Among 8 films with (11-20) faces, a crystal with an ionisation energy of 5.97 eV, within 0.05 eV, is sought. Candidates are calculated one after the other with TPSS in VASP. The crystal structures had been relaxed with PBEsol before these calculations were made. The following table lists the band gap of the candidates, taken from earlier calculations.

```
candidate,crystal structure,film,band gap (eV)
Al2Ga4BiSbP4(11-20),–,"8 Å, Bi at the surface",0.887
Cd3TeSe2(11-20),P3m1,6.6 Å,1.643
BN(11-20),wurtzite,12.7 Å,4.163
Al2Ga4SbAsP4(11-20),–,"8 Å, As at the surface",1.028
BeCdSeS(11-20),R3m,5.8 Å,2.396
Pb2SeS(11-20),P3m1,10.4 Å,0.489
GaAlP2(11-20),P3m1,5.8 Å,1.207
AlGaIn3As5(11-20),R3m,6.3 Å,0.409
```

The selection is guided by a trend seen in earlier results for films with (11-20) faces: where the band gap is larger, the ionisation energy is mostly higher as well.

A first calculation was made for Al2Ga4BiSbP4(11-20), giving 4.79 eV.

The value is too low. The search moves to a larger band gap. For BeCdSeS(11-20), with 2.396 eV, the result is 6.03 eV.

The last result lies above the target, which points to a crystal with a smaller band gap. Cd3TeSe2(11-20), at 1.643 eV, produces 5.48 eV.

At this stage the search is considered complete, with no crystal found. The results so far, read together with the search rule, point to a band gap between 1.643 eV and 2.396 eV. No untried candidate is located in that range. Of all the results, the one for BeCdSeS(11-20) came closest, at 6.03 eV. The total effort amounted to three runs.